## Finding the pressure at which CdHg4Te3Se2 (C2/m) reaches a set lattice parameter b

Goal: a lattice parameter b of 4.138 Å for CdHg4Te3Se2 (C2/m), within 0.004 Å, by adjusting the pressure. All runs use r2SCAN in VASP. The workflow only runs at a fixed set of settings, so I can choose among 0, 1.5, 3 and 6 GPa and no other values.

The first run, at 0 GPa, gives 4.160 Å.

So far the result has been too high. Pressure usually shortens the lattice parameters, which is why I chose 3 GPa for the next run. The result was 4.115 Å.

A linear estimate from the last two runs puts the target near 1.5 GPa, so I run at 1.5 GPa, the closest setting available. It gives 4.138 Å.

That is within the tolerance, so the search stops here.